# Screening films that contain arsenic for a given electron affinity

Using Quantum ESPRESSO with PBEsol, the electron affinity is calculated for candidates from 11 films that contain arsenic, one at a time, until one reaches 3.724 eV within 0.020 eV. Earlier calculations give the following values of band gap for the candidates.

```json
[
  {"candidate": "GaInAsP(010)", "crystal structure": "Pm", "film": "6.1 Å", "band gap (eV)": 0.60},
  {"candidate": "AlGa3SbAs3(010)", "crystal structure": "Cm", "film": "4.1 Å", "band gap (eV)": 1.47},
  {"candidate": "ZnCdAsI(11-20)", "crystal structure": "R3m", "film": "6.6 Å", "band gap (eV)": 1.60},
  {"candidate": "Al2AsP(100)", "crystal structure": "Pmn2_1", "film": "3.9 Å", "band gap (eV)": 2.01},
  {"candidate": "Al2In3As5(100)", "crystal structure": "Imm2", "film": "8.4 Å", "band gap (eV)": 1.12},
  {"candidate": "B6As(0001)", "crystal structure": "R-3m", "film": "7.9 Å", "band gap (eV)": 1.30},
  {"candidate": "GaAs(11-20)", "crystal structure": "wurtzite", "film": "10.0 Å", "band gap (eV)": 1.19},
  {"candidate": "Ga3InSbAs3(010)", "crystal structure": "Cm", "film": "8.3 Å", "band gap (eV)": 0.91},
  {"candidate": "Ga6As5P(010)", "crystal structure": "Cm", "film": "17.9 Å", "band gap (eV)": 0.80},
  {"candidate": "BaZn2As2(101)", "crystal structure": "I4/mmm", "film": "7.8 Å", "band gap (eV)": 0.61},
  {"candidate": "B5Sb2AsP2(11-20)", "crystal structure": "R3m", "film": "3.4 Å", "band gap (eV)": 1.21}
]
```

Previous results show a tendency, within films that contain arsenic, for a larger band gap to go with a smaller electron affinity. This informs the order in which candidates are examined.

The search starts with Ga6As5P(010), which gives 4.130 eV. With the value above the target, a candidate with a larger band gap is needed, and AlGa3SbAs3(010) (1.47 eV) gives 3.732 eV. That matches the target of 3.724 eV to within tolerance, so this crystal is the one sought, found after two runs.